This entry records a search for the pressure that brings the minimum optical phonon frequency of Si6GeSn (R3m) to 88.4 cm⁻¹, with a tolerance of 0.4 cm⁻¹. Each run uses LDA in CP2K. Calculations are available only at 0, 1, 2 and 3 GPa.

The first run, at 1 GPa, gives 86.1 cm⁻¹. As the result is too low and the direction is not yet known, a further run is made at 2 GPa. This gives 83.4 cm⁻¹. On a linear estimate from the two latest runs, the target lies near 0.1 GPa. The nearest setting is 0 GPa, giving 88.7 cm⁻¹. This meets the target within the tolerance, so the search is complete after three runs.